**Selection of a crystal with a target effective electron mass from sheets that contain sulfur**

To find which of 13 sheets that contain sulfur has an effective electron mass of 0.622 mₑ within 0.020 mₑ, calculations with PBEsol in Quantum ESPRESSO 7.5 were carried out candidate by candidate.

The following table gives the minimum direct gap of the candidates, taken from earlier calculations.

| candidate | minimum direct gap (eV) |
|---|---|
| Mo3TeS5 | 1.69 |
| HfSn2Se3S3 | 0.93 |
| VReS4 | 1.44 |
| ZrSn2Se3S3 | 0.88 |
| Pb4TeSeS2 | 1.13 |
| Hf4SeS7 | 1.00 |
| Al2GaIn3S6 | 2.14 |
| GeSnBi4S8 | 0.87 |
| Sc2Pb2S5 | 1.38 |
| Ge4TeSeS2 | 0.92 |
| Sn4SeS7 | 1.37 |
| Na2SnH6S6 | 2.70 |
| Ba3SO6 | 3.08 |

For sheets that contain sulfur, earlier results indicate that the effective electron mass is mostly larger where the minimum direct gap is larger. This was taken into account when the candidates were chosen.

The calculation for Sn4SeS7, taken first, gave 0.355 mₑ.

Too low a result led to the choice of a crystal with a larger minimum direct gap, namely Al2GaIn3S6 (2.14 eV), which yielded 0.482 mₑ.

By a linear estimate from the two latest results, the target corresponds to a minimum direct gap of about 2.99 eV. The closest remaining candidate, Ba3SO6 at 3.08 eV, yielded 0.631 mₑ.

The result matches the target of 0.622 mₑ, and the search among the crystals was ended.